One candidate at a time, PET-OMat-S calculations in UPET 0.3.1 give the isotopically pure lattice thermal conductivity at 300 K of 9 crystals that contain selenium, until one reaches 2.4 W/(m K) within 0.3 W/(m K). The table lists the known mean atomic mass of every candidate.

```
candidate,mean atomic mass (u)
Zn2SeS (P-4m2),60.4
NaLaSe2 (R-3m),80.0
ZnCu2GeSe4 (I-4),72.6
CuBSe2 (I-42d),58.1
NaLi7Se4 (P-43m),32.3
RbLaSe2 (R-3m),95.6
ZnCu2PbSe4 (I-4),89.4
MgZn5Se2S4 (P3m1),53.1
KLaSe2 (R-3m),84.0
```

Among crystals that contain selenium, a higher mean atomic mass has mostly gone with a lower isotopically pure lattice thermal conductivity at 300 K in earlier results. The search uses this as a guide.

The first candidate is NaLi7Se4, with an isotopically pure lattice thermal conductivity at 300 K of 3.4 W/(m K).

The value is above the target. A candidate with a higher mean atomic mass, MgZn5Se2S4 at 53.1 u, gives 10.8 W/(m K).

The result for MgZn5Se2S4 moved away from the target, against the rule of thumb, so the mean atomic mass does not decide alone. The search continues. To lower the result, ZnCu2PbSe4 is chosen for its higher mean atomic mass of 89.4 u. It gives 3.6 W/(m K).

The last two results, joined by a straight line, point to a mean atomic mass of about 95.5 u. The nearest candidate left is RbLaSe2 (95.6 u), which gives 2.2 W/(m K).

With the target of 2.4 W/(m K) met within tolerance, this crystal ends the search. In total, four runs were made.